# Finding the pressure at which ZrC (NiAs type) reaches a chosen lattice parameter c

Using the unnamed code and r2SCAN+rVV10+SOC, we search for the pressure at which ZrC (NiAs type) reaches a lattice parameter c of 5.218 Å within 0.006 Å. Calculations are available only at the following settings: 0, 5, 10 and 15 GPa.

To start, we try 0 GPa, which gives 5.298 Å. Recall that pressure usually shortens the lattice parameters. The value so far being too high, the next run takes 10 GPa, and the result is 5.219 Å. Since this result is within the tolerance of the target, no further run is needed.